Finding the pressure that gives Co (hcp) a chosen mean nearest-neighbour distance

Let's find the pressure at which the mean nearest-neighbour distance of Co (hcp) hits 2.375 Å, within 0.004 Å. We use UPET 0.3.1 with PET-OMat-S for each run. Keep in mind that runs are possible only at 0, 5, 10, 15 and 20 GPa, and at no other setting.

Starting at 0 GPa, we get 2.468 Å.

The result is too high. It helps to recall that pressure usually brings the atoms closer together. Following that, we try 5 GPa, which gives 2.401 Å.

That step went the right way but not far enough, so we go on to 10 GPa. It gives 2.388 Å.

A straight line through the two most recent points crosses the target at about 15.0 GPa. Running at the nearest setting, 15 GPa, gives 2.373 Å.

This result is close enough to the target of 2.375 Å, which ends the search.

Every run mentioned so far appears in the table below, earliest first.

```
pressure (GPa),mean nearest-neighbour distance (Å)
0,2.468
5,2.401
10,2.388
15,2.373
```